This search finds the share of Pd replaced by Co for which TiPdGe (P-62m) reaches a volume per atom of 15.2 Å³, with a tolerance of 0.1 Å³. Runs use PBEsol in VASP 6.6.1. Runs are possible only at 0, 33.3, 66.7 and 100 %.

At 100 %, the result is 13.3 Å³. The opening run at the end of the available range fell short of the target. With one side excluded, 66.7 % is tried next. It gives 13.9 Å³. The last step went the right way but not far enough. The next run, at 33.3 %, gives 14.6 Å³. The last two runs, joined by a straight line, meet the target at roughly 5 %. The next run is at 0 %: 15.2 Å³. The result lies within the tolerance, and no further runs are needed.